The goal is a lattice thermal conductivity at 300 K of 495.21 W/(m K), within 5.00 W/(m K), for SiC (P3m1). The setting to adjust is the pressure, and each run uses PBEsol in VASP. The settings that can be run are 0, 2.5, 5 and 7.5 GPa, and nothing in between.

A first calculation at 0 GPa yields 402.52 W/(m K). Since the starting setting was an extreme one and its result came out too low, the search can only move in one direction. Trying 5 GPa gives 464.05 W/(m K). The last two runs, joined by a straight line, point to about 7.5 GPa. At 7.5 GPa, the nearest setting available, the result is 494.59 W/(m K). That is close enough to 495.21 W/(m K) to lie within the tolerance, so the search stops after three runs.